Using PBEsol in VASP, we search 9 crystals that contain arsenic for one with an effective hole mass of 0.167 mₑ, allowing a deviation of 0.006 mₑ. Candidates are calculated one at a time. The table below collects the minimum direct gap of the candidates, taken from earlier calculations.

| candidate | minimum direct gap (eV) |
|---|---|
| Al5As4P (Imm2) | 1.30 |
| Ga3AlAs4 (Pm) | 0.62 |
| Al2Ga3InAs4P2 (P1) | 1.00 |
| Ga3AsP2 (I-4m2) | 1.28 |
| Al4CdAs4S (R3m) | 1.44 |
| Al5SbAs4 (R3m) | 0.71 |
| Ga4As3P (R3m) | 0.68 |
| GaAl3As4 (I-42m) | 1.36 |
| Al2GaAs2P (Cm) | 1.49 |

For crystals that contain arsenic, a larger minimum direct gap has mostly gone together with a larger effective hole mass in earlier results, and this helps us decide which candidate to try. The search starts with Al4CdAs4S, which gives 0.276 mₑ. Too high. The next choice is Al2Ga3InAs4P2, with a smaller minimum direct gap of 1.00 eV, and it yields 0.163 mₑ. This crystal is the one we were looking for, so the search ends after two runs.